Which of the 12 crystals of three elements has a minimum direct gap of 2.755 eV, within 0.090 eV? We calculate the minimum direct gap of one candidate after another with r2SCAN+D3(BJ) in the unnamed code.

For reference, the table lists the mean nearest-neighbour distance of each candidate, taken from earlier calculations.

| candidate | structure | mean nearest-neighbour distance (Å) |
|---|---|---|
| SiGeS4 | I4_1/a | 2.1578 |
| HfPtS4 | P2/m | 2.4392 |
| ScAlN2 | P4/mmm | 2.1448 |
| Si2GeO6 | C222 | 1.6199 |
| Zr2HfSe6 | R-3 | 2.6723 |
| TaBiC2 | P6_3mc | 2.1158 |
| H8C13S | P2/c | 1.1837 |
| Ga7As6P | R3 | 2.4097 |
| H16C11O2 | P-1 | 1.1510 |
| SnSiO4 | P-6m2 | 1.6794 |
| WMoSe4 | Pmma | 2.5245 |
| ZrSnS4 | P-3m1 | 2.5662 |

Among crystals of three elements, a larger mean nearest-neighbour distance has mostly gone together with a smaller minimum direct gap in earlier results. This trend, which we apply only within crystals of three elements, guides our choice.

The first candidate is WMoSe4, whose minimum direct gap comes out at 1.344 eV. The result is too low, so we pick TaBiC2, which has a smaller mean nearest-neighbour distance of 2.1158 Å. Its calculation gives 1.674 eV. The value is too low. A smaller mean nearest-neighbour distance should help, so we take Si2GeO6, whose mean nearest-neighbour distance is 1.6199 Å, and obtain 5.501 eV. The result is too high, so we pick SnSiO4, which has a larger mean nearest-neighbour distance of 1.6794 Å. Its calculation gives 3.594 eV. After four runs, the search stops without finding the crystal it was meant to find. The rule behind the search and the values obtained so far place the wanted mean nearest-neighbour distance between 1.6794 Å and 2.1158 Å, but no remaining candidate has a mean nearest-neighbour distance in that range. Of the crystals computed, SnSiO4 came closest, with 3.594 eV.